Selecting from crystals of four elements by Debye temperature

Which of the 11 crystals of four elements reaches a Debye temperature of 484 K, within 10 K, follows from calculations with PET-MAD-S 1.6 in UPET, run for one candidate at a time. Earlier calculations give the volume per atom of each candidate, as the following table lists.

| candidate | structure | volume per atom (Å³) |
|---|---|---|
| Si7Ge2Sn3C2 | Cm | 19.9 |
| Al2In2SbAs3 | Pm | 27.0 |
| Ga2InAsN2 | Cm | 15.9 |
| Ta2NbRu4W | P4mm | 15.6 |
| Hf2NbMoN4 | P-6m2 | 10.8 |
| Zn8Te3Se3S2 | Pm | 24.0 |
| AlGa2InSb4 | R3m | 30.6 |
| Ga2In4As3P3 | Cm | 25.1 |
| TaNbMoP3 | Amm2 | 15.3 |
| Sr2Li2AsP | Pmm2 | 23.3 |
| Al5InAs5P | Pm | 23.4 |

In earlier results for crystals of four elements, the Debye temperature is mostly lower when the volume per atom is larger. The candidates are chosen with this in mind.

1. The first candidate is Ga2In4As3P3. Its Debye temperature is 291 K.
2. The result falls short of the target. The search moves to a smaller volume per atom and takes TaNbMoP3 (15.3 Å³), which gives 490 K.

This matches the target of 484 K, and the search ends after two runs.